### Selecting among crystals of space group R-3m by density of states near the Fermi level

We search 8 crystals of space group R-3m for a density of states near the Fermi level of 0.367 states/eV per atom, allowing 0.010 states/eV per atom. One candidate at a time is calculated with PBE+U in VASP. All calculations start from structures that had been relaxed with PBEsol.

For all candidates, the mean atomic mass is known in advance:

| candidate | mean atomic mass (u) |
|---|---|
| Cd2SeO | 79.95 |
| GaTlSe2 | 108.01 |
| InCu3O2 | 56.24 |
| InAg3O2 | 78.40 |
| Mn2SeO | 51.21 |
| Ti2CO | 30.94 |
| Cr2SeO | 49.74 |
| Fe2SeO | 51.66 |

Among crystals of space group R-3m, a higher mean atomic mass mostly goes with a lower density of states near the Fermi level, as earlier results show. The search uses this to pick candidates. For the first candidate, Ti2CO, the result is 0.394 states/eV per atom. Too high, so we move to a higher mean atomic mass. For Cr2SeO, with 49.74 u, the result is 0.365 states/eV per atom. The match is within the tolerance, so the search over crystals is complete.